In this section I look for the biaxial strain in the (001) plane that brings the maximum zone-centre phonon frequency without LO shift of Al2InN3 (Cmc2_1) to 663.54 cm⁻¹, within 3.00 cm⁻¹, with calculations done in the unnamed code at the PBE level. Only the settings -1.5, 0, +1.5 and +3 % were available for the runs.

At 0 %, the first calculation gives 693.35 cm⁻¹. This value is higher than the target, and to find out which way to go a second run was made at +1.5 %, which gives 671.14 cm⁻¹. Since the last change moved the value the right way but not far enough, I went further to +3 %, where the result is 663.57 cm⁻¹. This is close enough to the target of 663.54 cm⁻¹, so the search ended after three runs.